### Biaxial strain in the (010) plane as a means of setting the strain normal to the plane of Ti2NbWO8 (P2/m)

For Ti2NbWO8 (P2/m), we seek the biaxial strain in the (010) plane that brings the strain normal to the plane to 1.8 %, allowing a deviation of 0.2 %. The values come from UPET 0.3.1 calculations with PET-OMAD-S. Calculations are available at -2, -1, +1 and +2 % and at no other settings.

At -1 %, the starting point, the result is 0.9 %.

The value so far is too low. Since a crystal that is stretched in a plane usually gets thinner across it, the next setting is -2 %, which gives 1.8 %.

This meets the target: at -2 %, the value is 1.8 %, after two runs in total.